We search 11 crystals of space group C2/c for a band gap of 1.20 eV, within 0.20 eV. Candidates are calculated one by one with PBE in VASP.

Earlier calculations give the formation energy of each candidate:

| candidate | formation energy (eV/atom) |
|---|---|
| Cd2As3I | -0.245 |
| Hg2As3I | -0.108 |
| Li4B2O5 | -2.294 |
| BaCuAgO2 | -1.253 |
| Sc3AlInN5 | -1.252 |
| Li6Hf2O7 | -2.670 |
| Zn2As3I | -0.247 |
| ScAlInN3 | -0.799 |
| MgTiO3 | -2.912 |
| HfNbC2 | -0.833 |
| ZrTa2C3 | -0.764 |

Earlier results for crystals of space group C2/c link the two properties: a higher formation energy usually means a smaller band gap. We use this to choose.

HfNbC2 is tried first. Its band gap is 0.00 eV. This lies below the target. We move to a lower formation energy and pick BaCuAgO2 (-1.253 eV/atom). It gives 1.70 eV. A straight line through the last two results puts the target at a formation energy of about -1.129 eV/atom. The closest remaining candidate is Sc3AlInN5, at -1.252 eV/atom. It gives 1.08 eV. This is the crystal we looked for.